## Adjustment of biaxial strain in the (001) plane to reach the required volume per atom of KF (rock salt)

The objective was a volume per atom of 18.1 Å³ (tolerance 0.1 Å³) for KF (rock salt), adjusted through the biaxial strain in the (001) plane. Runs were done in Quantum ESPRESSO with PBEsol. Only the settings -1.5, 0, +1.5 and +3 % were available for runs.

The search started at 0 %, which gave 18.5 Å³.

It was known that stretching a crystal usually gives it more volume. As the current value was too high, the search moved to -1.5 %, which gave 18.1 Å³. This satisfied the target value, 18.1 Å³, within the tolerance. The search was stopped after two runs.